For SiC (wurtzite), we look for the pressure that brings the volume per atom to 10.25 Å³, allowing a deviation of 0.03 Å³, and we do so by running optB88-vdW calculations in SIESTA. The calculations, however, can be carried out only at 0, 5, 10 and 15 GPa, so any answer has to come from among these settings.

At 0 GPa, the first calculation gives a value of 10.75 Å³. So far the result is too high. Physics tells us that pressure lowers the volume per atom, and following that hint we move to 5 GPa, where the value comes out at 10.50 Å³. By a linear estimate from the last two runs, the target should lie at about 10.0 GPa. The run at 10 GPa, the nearest setting available, gives 10.26 Å³. That falls within the tolerance, so no further runs are needed, and the search is complete after three runs.